# Search among crystals of three elements for a target mean nearest-neighbour distance

The aim is to find, among 10 crystals of three elements, one with a mean nearest-neighbour distance of 2.71 Å, within 0.02 Å. Candidates are calculated one after the other with MACE-MPA-0 in MACE 0.3.16.

The mean atomic mass of every candidate is already known and is listed below.

\begin{tabular}{lrr}
\hline
candidate & structure & mean atomic mass (u) \\
\hline
GaInSb2 & P3m1 & 107.0 \\
Co3PdSi4 & R3 & 49.4 \\
TaNbS5 & Immm & 62.0 \\
EuCo2Si2 & I4/mmm & 65.2 \\
TiTaSi2 & P2\_1/m & 71.2 \\
Hf2Si3Ge & C2 & 85.6 \\
TaSbO5 & Cc & 54.7 \\
NiCu2Ag & P4/mmm & 73.4 \\
CaZrS3 & Pnma & 45.5 \\
Pb2TeS & Pm & 143.5 \\
\hline
\end{tabular}

Previous results on crystals of three elements indicate that the mean nearest-neighbour distance is mostly larger when the mean atomic mass is higher. This trend directs the search. The first candidate is TaNbS5. Its mean nearest-neighbour distance comes out as 2.40 Å. The value is too low. The candidate Hf2Si3Ge has a higher mean atomic mass, 85.6 u, and its result is 2.67 Å. Too low. A crystal with a higher mean atomic mass is chosen, GaInSb2 (107.0 u), and gives 2.74 Å. Outcome: no crystal found. Taken together, the results and the search rule put the expected mean atomic mass between 85.6 u and 107.0 u. None of the candidates not yet computed falls in this interval. Closest value obtained: 2.74 Å, for GaInSb2.